Searching crystals of space group P4/mmm for a target formation energy

Here the question is which of 12 crystals of space group P4/mmm gives a formation energy of −0.722 eV/atom. A deviation of 0.100 eV/atom is allowed. The formation energy is calculated candidate by candidate, using r2SCAN in VASP. For each candidate, the mean nearest-neighbour distance has already been calculated. The values are collected below.

| candidate | mean nearest-neighbour distance (Å) |
|---|---|
| Al4GaCo5 | 2.446 |
| Ba2TiVO6 | 2.141 |
| InAuPd6 | 2.808 |
| ScCr2CuS4 | 2.335 |
| MgZnAg6 | 2.856 |
| SrHfAl2O6 | 1.971 |
| ZrTi2NbN4 | 2.157 |
| ZrHfB2 | 2.433 |
| SrCdO2 | 2.464 |
| Mg4GeSn | 2.820 |
| Ta2PtW | 2.792 |
| Sr3HfSn2O9 | 2.203 |

The choice is guided by earlier results. In crystals of space group P4/mmm, the mean nearest-neighbour distance and the formation energy mostly rise together. A larger mean nearest-neighbour distance points to a higher formation energy.

The search begins with Al4GaCo5. The formation energy is −0.497 eV/atom. The value is too high. The next crystal, ZrHfB2, has a smaller mean nearest-neighbour distance: 2.433 Å. It gives −0.453 eV/atom. ZrHfB2 shows the limits of the guide. Its result is further from the target. The mean nearest-neighbour distance does not explain everything. The search goes on. We need a lower value, so we choose Sr3HfSn2O9 with its smaller mean nearest-neighbour distance of 2.203 Å. It gives −2.899 eV/atom. That is too low. So the next crystal should have a larger mean nearest-neighbour distance. The choice is ScCr2CuS4, with a mean nearest-neighbour distance of 2.335 Å. It gives −0.761 eV/atom. This is the crystal we were looking for.